**Matching a target minimum direct gap within crystals of three elements**

The task is to find, among 14 crystals of three elements, one with a minimum direct gap of 2.44 eV to within 0.20 eV. I run mBJ in VASP for one candidate after another. I took the structures from an earlier relaxation with PBEsol.

I start from the known mean atomic mass of the candidates, listed here.

| candidate | structure | mean atomic mass (u) |
|---|---|---|
| Al3InO6 | R-3 | 29.18 |
| Al2GaSb3 | Imm2 | 81.49 |
| Ca6TiO8 | Fm-3m | 27.76 |
| Pb2TeSe | P3m1 | 155.24 |
| ScAl3O6 | R3 | 22.19 |
| ScAlO3 | Cm | 23.99 |
| LuTlTe2 | I4/mcm | 158.64 |
| Zn7Se6S | Imm2 | 68.82 |
| Al5Sb3As2 | I-4m2 | 65.00 |
| Sr2PI | R-3m | 83.28 |
| Cd4Te3Se | R3m | 113.93 |
| Si3GeO8 | C2 | 23.74 |
| BaMoO4 | I4_1/a | 49.55 |
| LuTaO4 | P-4m2 | 69.99 |

For crystals of three elements, earlier results link a higher mean atomic mass to a lower value of minimum direct gap in most cases. I pick candidates with this in mind. For ScAlO3, the first candidate, the minimum direct gap comes out as 5.70 eV. Above the target. A crystal with a higher mean atomic mass comes next, Sr2PI with 83.28 u, giving 2.32 eV. This crystal meets the target, and I end the search.